### Screening crystals that contain antimony for a chosen shear modulus

The aim was to find, among 10 crystals that contain antimony, one whose shear modulus is 40.1 GPa to within 0.4 GPa. I used LDA in CP2K and calculated one candidate at a time.

The table below lists the mean nearest-neighbour distance of each candidate, taken from earlier calculations.

\begin{tabular}{lrr}
\hline
candidate & structure & mean nearest-neighbour distance (Å) \\
\hline
SnBiSbTe4 & P2\_1/m & 3.0309 \\
ScSbSe3 & R3m & 2.6902 \\
Ca2AlSb & Amm2 & 2.9475 \\
AlGa2SbAs2 & Imm2 & 2.4806 \\
Al2InSbP2 & I-4m2 & 2.4520 \\
BiSb7 & R3m & 2.9093 \\
AlGa2Sb3 & I-4m2 & 2.6275 \\
AlGa4Sb5 & Imm2 & 2.6239 \\
In4SbP3 & P-43m & 2.5789 \\
SbI3 & P-31m & 3.0135 \\
\hline
\end{tabular}

I relied on a trend seen in earlier results for crystals that contain antimony: where the mean nearest-neighbour distance is larger, the shear modulus mostly falls. The first candidate is AlGa4Sb5, and its shear modulus comes out as 34.1 GPa. Too low, so I looked for a smaller mean nearest-neighbour distance and took AlGa2SbAs2 (2.4806 Å). The result is 39.9 GPa. This crystal is the one I was looking for.